Formation energy of ZrHf2Se5S (Cm) as a function of share of Se replaced by Te

Sought here is the share of Se replaced by Te at which ZrHf2Se5S (Cm) attains a formation energy of -1.52 eV/atom, within 0.02 eV/atom, as calculated with r2SCAN+D3(BJ) in VASP. Calculations can only be run at 0, 20, 60, 80 and 100 %.

The search begins at 0 %, which gives -1.62 eV/atom. Because the opening run already used the outermost setting and came out too low, the search could move in one direction only. The next run used 20 %, with the result -1.52 eV/atom. Since the result falls within the tolerance of the target, the search ends.